Finding the biaxial strain in the (010) plane that gives SnBr2F2 (Cmmm) a wanted strain normal to the plane

At which biaxial strain in the (010) plane does the strain normal to the plane of SnBr2F2 (Cmmm) reach -0.30 %, within 0.06 %? This is answered with r2SCAN+D3(BJ) calculations in the unnamed code. The calculations are limited to -2.4, -1.2, +1.2 and +2.4 %, and no other settings are possible.

We start at -2.4 % and obtain 0.54 %.
Current value: too high. Because a crystal that is stretched in a plane usually gets thinner across it, the search moves toward +1.2 %. Result: -0.33 %.
Since this lies within the tolerance, the setting is accepted and the search ends.
For exactly -0.30 %, interpolation between the runs suggests a setting of about +1.08 %.